Tuning the volume per atom of LaAlO3 (cubic perovskite) by strain along [001] under uniaxial stress

Which strain along [001] under uniaxial stress gives LaAlO3 (cubic perovskite) a volume per atom of 10.640 Å³, within 0.007 Å³? Runs with PBEsol in Quantum ESPRESSO settle it. Calculations can be done at -3, -2, -1 and 0 % and at no other setting.

A run at 0 % yields 10.693 Å³.

So far the result is too high. Because stretching a crystal usually gives it more volume, the search moves to -1 %, which gives 10.642 Å³.

Close enough to the target. Search finished after two runs.